The aim here is to find the biaxial strain in the (001) plane that gives Rh3OsB8 (Amm2) a volume per atom of 9.146 Å³, within 0.010 Å³. All runs use SevenNet-l3i5, in SevenNet 0.13.0. Values can be obtained at -2.4, -1.6, -0.8 and 0 %, but not in between.

A first run is made at 0 %. The result is 9.251 Å³.

The next run uses -0.8 % and gives 9.153 Å³. This choice follows from the last result, which was too high, and from the fact that stretching a crystal usually gives it more volume. This is within the tolerance. The search ends here.